## Finding the thickness of a film with (100) faces that gives KCdSb (P4/nmm) a chosen electron affinity

The task was to set the thickness of a film with (100) faces so that KCdSb (P4/nmm) had an electron affinity of 2.409 eV, within 0.030 eV. Calculations with PBEsol in GPAW answered it. A prior relaxation with r2SCAN supplied the crystal structures. The answer had to come from runs at 4.8, 9.6, 14.4 and 19.2 Å. Those were the only settings allowed.

The search began at 9.6 Å, which gave 2.848 eV. That was too high. One run did not show which way to go, so we tried 14.4 Å. It gave 2.918 eV. The direction was wrong. We tried 4.8 Å instead, on the opposite side. The value was 2.391 eV. The result was close enough to the target of 2.409 eV. The search ended after three runs.